# Zn2AsI (P-6m2): pressure required for a target lattice parameter c

At what pressure does the lattice parameter c of Zn2AsI (P-6m2) come to 6.611 Å, within 0.004 Å? This is settled by calculations with PBEsol in GPAW. No settings other than 0, 0.5, 1 and 2 GPa were accessible to the calculations.

The initial run at 0 GPa yields 6.652 Å.

The value so far is too high. Since pressure usually shortens the lattice parameters, the next setting is 0.5 GPa, which gives 6.632 Å.

Drawn through the last two runs, a straight line meets the target at about 1.02 GPa. The next run is at 1 GPa, the nearest setting, and gives 6.613 Å.

The search thus ends after three runs, the target of 6.611 Å being met within the tolerance.